### Locating the pressure at which CaAg2S2 (P-3m1) attains a target median optical transition energy

We determine the pressure at which the median optical transition energy of CaAg2S2 (P-3m1) reaches 6.90 eV to within 0.01 eV, using r2SCAN (shifted to the evGW@r2SCAN gap) calculations in VASP. The settings considered here are limited to 0, 5, 10 and 20 GPa.

At 5 GPa, the first run returns 6.83 eV.

This falls short of the target, and a single run does not indicate the direction of change, so a second run is performed at 10 GPa, giving 6.88 eV.

Moving further in the same direction, to 20 GPa, is required, as the last step did not go far enough. The result is 6.90 eV.

The target is reproduced within the tolerance, and the search terminates at this point.